This search looks for the biaxial strain in the (001) plane that gives NaLaRu2O6 (I-42m) a density of 6.299 g/cm³, allowing 0.010 g/cm³. All runs are done in Quantum ESPRESSO with PBE. The settings at which a run can be performed are -1.6, -0.8, 0, +0.8 and +1.6 %, and no intermediate values are available.

Starting point: -0.8 %, with a result of 6.459 g/cm³. The current value is too high. Since stretching a crystal usually lowers its density, the next run moves to 0 %, which gives 6.395 g/cm³. Still short of the target, so the setting is pushed further to +0.8 %. Result: 6.328 g/cm³. The value approached the target but did not reach it. The next setting, +1.6 %, lies further on and gives 6.264 g/cm³. The target of 6.299 g/cm³ lies between the results for +0.8 % and +1.6 %, two neighbouring settings, but neither result is within the tolerance. The search ends without a match. The closest result is 6.328 g/cm³, from +0.8 %. A straight line between the two results reaches 6.299 g/cm³ at about +1.16 %.